A crystal with a chosen maximum atomic spin moment from among crystals that contain lanthanum

The question here is which of 8 crystals that contain lanthanum has a maximum atomic spin moment of 0.911 μB, within 0.090 μB. The maximum atomic spin moment is calculated with SCAN in VASP, for one candidate at a time. The geometries on which these values rest were obtained earlier by relaxation with PBE.

The density of states near the Fermi level of each candidate is already known from earlier calculations and is listed in the following table.

```json
[
  {"candidate": "LaFeSe3 (cubic perovskite)", "DOS within 0.2 eV of the Fermi level (states/eV per atom)": 0.72},
  {"candidate": "LiLaRu2O6 (P4/mmm)", "DOS within 0.2 eV of the Fermi level (states/eV per atom)": 0.23},
  {"candidate": "LaYTi2O6 (Pm)", "DOS within 0.2 eV of the Fermi level (states/eV per atom)": 0.17},
  {"candidate": "LaFeTe3 (cubic perovskite)", "DOS within 0.2 eV of the Fermi level (states/eV per atom)": 1.20},
  {"candidate": "LaRuBi2O6 (R3)", "DOS within 0.2 eV of the Fermi level (states/eV per atom)": 0.37},
  {"candidate": "LaV2AgO6 (P4/mmm)", "DOS within 0.2 eV of the Fermi level (states/eV per atom)": 0.24},
  {"candidate": "LaFeS3 (cubic perovskite)", "DOS within 0.2 eV of the Fermi level (states/eV per atom)": 0.54},
  {"candidate": "LaMnPb2 (I4/mmm)", "DOS within 0.2 eV of the Fermi level (states/eV per atom)": 0.53}
]
```

In earlier results for crystals that contain lanthanum, the density of states near the Fermi level and the maximum atomic spin moment have mostly risen together, so that a higher density of states near the Fermi level points to a larger maximum atomic spin moment. This serves as a guide for the search. The search starts with LaFeS3, and the result is 3.087 μB. As the last result is too high, we move to LaYTi2O6, whose density of states near the Fermi level is lower at 0.17 states/eV per atom, and obtain 0.810 μB. Taking the last two results as lying on a straight line, one expects the target near a density of states near the Fermi level of 0.19 states/eV per atom. We therefore calculate LiLaRu2O6, whose density of states near the Fermi level of 0.23 states/eV per atom is the closest left, and obtain 1.383 μB. The search ends after three runs without a crystal that meets the requirement. Both the values obtained and the guiding rule indicate that a density of states near the Fermi level between 0.17 states/eV per atom and 0.23 states/eV per atom would be needed, yet no untried candidate has a density of states near the Fermi level in that range. Of the crystals examined, LaYTi2O6 came nearest, with 0.810 μB.